### Search over biaxial strain in the (001) plane for a set minimum direct gap of SnO2 (rutile)

Goal for SnO2 (rutile): find the biaxial strain in the (001) plane that gives a minimum direct gap of 2.31 eV, to within 0.02 eV. Runs are done in VASP 6.6.1 at the r2SCAN+D3(BJ) level. We can set up runs at -4.5, -3, -1.5 and 0 % and at no other setting.

The first setting tried is 0 %, which gives 1.81 eV. With the first run at the end of the range and the result too low, the search can only go one way. -3 % comes next and gives 2.14 eV.

Drawing a straight line through the two latest results points to roughly -4.5 %. At -4.5 %, the nearest setting, the value is 2.30 eV. This meets the target of 2.31 eV. Search ends.